Calculations with PBE in GPAW were used to find the strain along [001] under uniaxial stress giving Ni3PtSi2Ge2 (Pm) a density of 8.642 g/cm³, within 0.007 g/cm³. The set of settings was fixed in advance at -4.5, -3, -1.5 and 0 %, so runs could be made at these values only.

A first run at -4.5 % gave 8.734 g/cm³.
Because stretching a crystal usually lowers its density and the value so far was too high, the setting -3 % was tried next. It gave 8.689 g/cm³.
A linear estimate from the last two runs put the target at about -1.4 %. The run was made at -1.5 %, the nearest available, and gave 8.644 g/cm³.
This was close enough to 8.642 g/cm³, and the search was closed after three runs.

All runs described above are listed below in the order in which they were made.

```
strain (%)  density (g/cm³)
-4.5                  8.734
-3                    8.689
-1.5                  8.644
```